At what share of Ge replaced by Si does the electronic permittivity of Ge2CO2 (I-4m2) reach 4.682, within 0.060? Calculations with PBE+D3(BJ) in VASP 6.6.1 answer this. Each run must use one of the listed settings. These are 0, 25, 50, 75 and 100 %.

At 0 %, the first run gives 5.010. Because the first run sat at the end of the range and came out too high, only one side can be searched. 25 % is tried next. It yields 4.650. The result matches 4.682 within the tolerance. We stop here. An interpolation between runs suggests exactly 4.682 at roughly 22.8 %.